Among 14 crystals that contain germanium, one with a minimum direct gap of 4.139 eV (tolerance 0.100 eV) is sought. Candidates are calculated one after the other with HSE03 in VASP. Before these calculations, all structures were relaxed with PBEsol. Known values of the mean atomic mass for the candidates are collected in this table.

```
candidate              mean atomic mass (u)
TiGe (zinc blende)                    60.25
ZrTiGe2O6 (Pmm2)                      38.03
TiGeO4 (Pnc2)                         30.75
Ti2Pt2SiGe (R3m)                      97.77
Zr2SiGeO8 (Pmmm)                      34.26
TiNiGe (half-Heusler)                 59.73
Si7Ge5 (Pmm2)                         46.65
Ge2SnTe2Se (Cm)                       99.69
Hf3Ge3N8 (Pm)                         61.82
GeSnTe2 (Cm)                         111.63
Si3GeC2 (C222_1)                      30.15
CeGeO4 (I4_1/a)                       46.12
Si4GeSn (Imm2)                        50.61
SiGe7 (P3m1)                          67.06
```

In earlier results for crystals that contain germanium, crystals with a higher mean atomic mass were mostly found to have a smaller minimum direct gap. This is taken into account when selecting the next candidate.

We start with Hf3Ge3N8, which gives 2.640 eV.

Since the value is too low, the next candidate is TiGeO4, with a lower mean atomic mass of 30.75 u. Its result is 4.133 eV.

It matches the target of 4.139 eV within the tolerance, and the search stops after two runs.